We calculate the density of states near the Fermi level of 11 crystals of space group Imm2 that contain nitrogen one after the other with LDA in VASP, until a value lies within 0.02 states/eV per atom of 0.27 states/eV per atom. All calculations used structures relaxed beforehand with r2SCAN.

The mean atomic mass of each candidate is already known and listed below.

```
candidate	mean atomic mass (u)
ZrNb2CN2	52.84
Zr2NbCN2	52.56
Zr3HfNbN5	61.51
ZrHf2CN2	81.37
Ti2RuMoN2	53.46
Ti2VMoN2	45.11
HfTi2CN2	52.37
Ti3Nb2C2N3	39.55
Ti3MoN2	44.59
Hf2TiCN2	74.15
Ti2NbMoN2	52.10
```

Earlier results for crystals of space group Imm2 that contain nitrogen show that those with a higher mean atomic mass mostly have a lower density of states near the Fermi level. This guides the choice of candidates. First, Hf2TiCN2 is calculated. Its density of states near the Fermi level is 0.32 states/eV per atom. Too high. Next is ZrHf2CN2, whose mean atomic mass is higher at 81.37 u. Result: 0.27 states/eV per atom. With this result the crystal in question is found, after two runs.